At what pressure does ReMoS4 (P-6m2) reach a lattice parameter c of 11.89 Å, to within 0.01 Å? Calculations with PBE+D3(BJ) in GPAW 26.7.0 answer this. The runs are restricted to 0, 0.5, 1, 1.5 and 2 GPa. No other settings can be used.

The first run, at 2 GPa, gives 11.72 Å. The current value is too low. It is known that pressure usually shortens the lattice parameters, so 1.5 GPa is the sensible next step. The run at 1.5 GPa gives 11.76 Å. From a straight line through the last two runs, the target should lie near -0.13 GPa. A run at 0 GPa, the nearest setting on offer, gives 11.93 Å. A linear estimate from the last two runs gives about 0.35 GPa. The nearest setting we can use is 0.5 GPa, and it yields 11.87 Å. None of the available settings is within the tolerance. The target, 11.89 Å, falls between the results for 0 GPa and 0.5 GPa, and these two are neighbours. Of the two, 0.5 GPa is closer, with 11.87 Å. Drawing a straight line between the two results gives about 0.33 GPa for the target.